## On the pressure required for a given mean nearest-neighbour distance of Pt2Si (I4/mmm)

Which pressure brings the mean nearest-neighbour distance of Pt2Si (I4/mmm) to 2.4458 Å, within 0.0010 Å? Calculations with PBEsol in VASP 6.6.1 can answer this. It should be said that the calculations are restricted to 0, 2.5, 5 and 7.5 GPa.

At 0 GPa, the calculation gives 2.4635 Å. Because pressure usually brings the atoms closer together, and the current value is too high, the appropriate next step is 5 GPa. The run there gives 2.4463 Å. This agrees with 2.4458 Å within the tolerance, so no further runs are needed.